Finding the biaxial strain in the (10-10) plane that gives SiC (P6_3mc) the wanted density

In this exercise, the biaxial strain in the (10-10) plane is varied until the density of SiC (P6_3mc) lies within 0.010 g/cm³ of 3.138 g/cm³. The density is calculated with PBEsol in VASP. For this exercise, the available settings are limited to -1.5, 0, +1.5 and +3 %.

Starting at 0 %, the result is 3.216 g/cm³. So far the result is too high, and it is known that stretching a crystal usually lowers its density. The search therefore continues with +1.5 % and obtains 3.137 g/cm³. Since this is within the tolerance, no further runs are needed. In total the search took two runs.